The question addressed here is what biaxial strain in the (001) plane gives Ta (bcc) a volume per atom of 18.44 Å³, within 0.02 Å³. It is answered by a sequence of spline MEAM calculations in LAMMPS 22 Jul 2025. Calculations are available only at the following settings: -1, -0.5, 0, +0.5 and +1 %.

Starting at 0 %, the value obtained is 18.35 Å³.

So far the result is too low. It is known that stretching a crystal usually gives it more volume. The search therefore moves to +1 %, which yields 18.50 Å³.

A straight line through the last two runs reaches the target at about +0.60 %. The nearest available setting is +0.5 %, which gives 18.43 Å³.

This is close enough to the target of 18.44 Å³ to satisfy the tolerance. The search therefore ends, having required three runs.